Among 15 crystals that contain nitrogen, a crystal with an effective hole mass of 0.39 mₑ, within 0.04 mₑ, was sought. Candidates were calculated one after another using r2SCAN+D3(BJ) in VASP 6.6.1.

Earlier calculations had already given minimum direct gap for every candidate. These values are listed below.

```
candidate	structure	minimum direct gap (eV)
InBAsN	Amm2	1.28
ZrNCl	R-3m	2.46
B2PN	Cmm2	1.24
TeH4CN2	P2_12_12	2.34
AlBAsN	P-6m2	0.85
AlB4P2N3	Cm	1.96
GaBAsN	Amm2	1.97
ZnSiN2	P3m1	1.23
AlB3N4	P-6m2	3.07
GaB4As2N3	Cm	1.77
B2PN	Pmc2_1	1.21
ZnSnN2	P2_1/c	0.50
Al4B4AsN7	Pmm2	1.59
BN	wurtzite	8.99
InB6N7	Fmm2	3.89
```

The choice was guided by earlier results for crystals that contain nitrogen: in most of them, a larger minimum direct gap came with a larger effective hole mass. The search began with AlB4P2N3, whose effective hole mass came out as 0.53 mₑ. Being too high, the value called for a crystal with a smaller minimum direct gap. B2PN (Pmc2_1), at 1.21 eV, was chosen and gave 0.30 mₑ. The last two results, joined by a straight line, suggested a minimum direct gap of about 1.50 eV. The next run was therefore for Al4B4AsN7, at 1.59 eV, and gave 0.38 mₑ. With a result within the tolerance around the target of 0.39 mₑ, this crystal was taken as the match after three runs.